For AlGaInSb3 (P3m1) we are looking for the biaxial strain in the (0001) plane that gives a volume per atom of 32.2 Å³, with a tolerance of 0.1 Å³. The calculations use PET-OMat-S in UPET 0.3.1. The list of possible settings is short: 0, +0.5, +1 and +1.5 %. Nothing outside that list can be run.

A first run at +0.5 % gives 32.5 Å³.

The value so far is too high. We know that stretching a crystal usually gives it more volume, so the next setting should be on the side this points to. That is 0 %, and it gives 32.2 Å³. This is close enough to 32.2 Å³, and we can stop after two runs.